We seek the pressure at which the Fermi velocity of Re (hcp) equals 5.61 ×10⁵ m/s to within 0.01 ×10⁵ m/s. The calculations use PBE as implemented in Elk. All structures used here were relaxed beforehand with r2SCAN. Runs are limited to 0, 2.5, 5 and 10 GPa, and no intermediate settings are available.

At 2.5 GPa, the starting point, the result is 5.56 ×10⁵ m/s. As the result is too low and the direction of change is not yet known, a second calculation follows at 5 GPa. It yields 5.61 ×10⁵ m/s. The deviation from the target is now within the tolerance. In all, two runs were made.